### V2CdO6 (C2/m): setting the volume per atom by adjusting the biaxial strain in the (010) plane

The question was at which biaxial strain in the (010) plane the volume per atom of V2CdO6 (C2/m) reaches 12.909 Å³, to within 0.040 Å³. I've tried to answer it with PET-OMat-S calculations in UPET. The set-up only allows runs at 0, +1, +2 and +3 %, so I can't check any intermediate values.

The first run, at +3 %, gave 13.031 Å³. Because stretching a crystal usually gives it more volume, a value that is too high tells you which side of the range to search. I therefore went to +2 % and got 12.833 Å³. None of the available settings gets within the tolerance. The target of 12.909 Å³ sits between the results for +2 % and +3 %, adjacent settings, and the better of them is +2 % with 12.833 Å³. A linear interpolation suggests the target would be reached at about +2.4 %.